Task: pick out, from 15 crystals of space group P4/mmm, one with a band gap of 0.977 eV (within 0.100 eV). The band gap comes from HSE06@PBE runs in GPAW 26.7.0, one crystal per run. Structural relaxation was done first, with PBEsol, not with the method used for the values here. For each candidate we already have the mean atomic mass:

| candidate | mean atomic mass (u) |
|---|---|
| Rb2LiInCl6 | 51 |
| CaZr2SnO6 | 44 |
| Ca2SeO | 44 |
| BaZrAl2O6 | 38 |
| Rb2Hf2O5 | 68 |
| Cs2SnPbI6 | 135 |
| CsLiTa2O6 | 60 |
| SrZr2SnO6 | 48 |
| Na4H3F | 14 |
| AlTlF4 | 51 |
| LuBi2ClO4 | 87 |
| CsAgClF | 74 |
| YH2F | 27 |
| YBi2IO4 | 87 |
| Rb2MgZnF6 | 37 |

Earlier work on crystals of space group P4/mmm helps here. In those crystals, the band gap mostly falls as the mean atomic mass rises. So we pick candidates accordingly.

Our first choice is Ca2SeO. The calculation gives 3.563 eV. Too high. The next candidate should have a higher mean atomic mass. We take LuBi2ClO4 (87 u), which gives 2.443 eV. That is too high. So we pick a crystal with a higher mean atomic mass: Cs2SnPbI6, whose mean atomic mass is 135 u. It gives 1.022 eV. So this crystal is the one sought. We stop here.